**On the choice of strain along [010] under uniaxial stress for a specified Young's modulus in B2PN (Cm)**

The target is a Young's modulus of 284.6 GPa for B2PN (Cm), with a tolerance of 0.8 GPa. The strain along [010] under uniaxial stress is varied between runs, each calculated with PBE+D3(BJ) in Quantum ESPRESSO. At settings other than -1.5, -0.75, 0, +0.75 and +1.5 %, no runs could be done.

Starting at 0 %, one obtains 279.6 GPa.

The result falls short of the target, and one run alone does not show which way the setting should change. A second run at -1.5 % gives 269.6 GPa.

A straight line fitted through the two latest points meets the target near +0.75 %. The closest setting available, +0.75 %, yields 283.0 GPa.

The change was in the right direction but insufficient, so the setting is moved further to +1.5 %. This gives 284.9 GPa.

The deviation from the target is now within the tolerance, and the search is concluded.

By interpolation between the runs, the setting that gives exactly 284.6 GPa is about +1.382 %.